I want the lattice parameter b of Ga2InP3 (Imm2) to come to 11.5770 Å, within 0.0300 Å, and I search for the pressure that achieves this with PET-OMAD-S calculations in UPET 0.3.1. Runs are available at 0, 2, 4 and 8 GPa and at no other setting.

My first run, at 0 GPa, gives 11.8407 Å. The value so far is too high. Since pressure usually shortens the lattice parameters, I know which side to search on, and I try 4 GPa next. It gives 11.6529 Å.

The direction is right but the step was not large enough. I continue to 8 GPa and obtain 11.4992 Å. The target of 11.5770 Å falls between the results of the neighbouring settings 4 GPa and 8 GPa, and neither lies within the tolerance. So I end without a match and note 4 GPa as the closest, with 11.6529 Å. Drawing a straight line between the two results, I estimate about 6.0 GPa.

All runs from this section appear in the table below, in the same order as I made them.

```
pressure (GPa)    b (Å)
0               11.8407
4               11.6529
8               11.4992
```